At which strain along [0001] under uniaxial stress does the maximum zone-centre phonon frequency without LO shift of NaSbTe2 (R-3m) come to 108 cm⁻¹ within 1 cm⁻¹? This was determined from a series of CHGNet 0.3.0 calculations performed with the chgnet package. Runs are available at 0, +1.2, +2.4 and +3.6 % and at no other settings.

Starting at +2.4 %, we obtain 100 cm⁻¹.

The result is under the target. A second calculation at +3.6 %, performed to find out which direction to follow, gives 108 cm⁻¹.

This lies within the tolerance, and the search ends here.